At which biaxial strain in its plane does the minimum direct gap of InSe (single layer) reach 1.50 eV, within 0.03 eV? We answer this with PW91 calculations in PySCF. The crystal structures were relaxed beforehand with a different method, PBEsol. The available settings are -1.5, -0.75, 0, +0.75 and +1.5 %, and no others can be used for a run.

The first run, at 0 %, gives 1.75 eV. We are above the target and need a second point to find the direction. At +1.5 % the result is 1.48 eV. That is within the tolerance, and the search ends here.